For NaInO (P4/mmm), we seek the biaxial strain in the (110) plane at which the Fermi velocity comes to 5.470 ×10⁵ m/s within 0.009 ×10⁵ m/s, using PBEsol calculations in VASP 6.6.1. Calculations are available only at 0, +0.75, +1.5 and +2.25 %, so the answer must be chosen from these settings.

A first calculation at +1.5 % yields 5.421 ×10⁵ m/s. With the value below the target and no slope available from one run, a second run is made at +0.75 %, giving 5.474 ×10⁵ m/s. The target of 5.470 ×10⁵ m/s is thereby reached within the tolerance, after two runs in total. Interpolation between the runs puts the exact value of 5.470 ×10⁵ m/s at about +0.807 %.